We look for the strain along [010] under uniaxial stress that brings the band gap of Na4Mg2SeS3 (Fmm2) to 2.24 eV, allowing a deviation of 0.01 eV. Each run uses LDA in CP2K. Only the settings 0, +1.5, +3 and +4.5 % are available for the runs, so the answer has to be one of these.

The search begins with a run at 0 %, which gives 2.43 eV. Next comes +1.5 %, which gives 2.37 eV. It is chosen because the first run, made at the extreme setting, gave a value that was too high, so only settings on the opposite side are left to try.

From a straight line through the two latest points, the target should be near +4.7 %. At +4.5 %, the nearest possible setting, we get 2.24 eV. The search is therefore complete after three runs, with the result within the tolerance.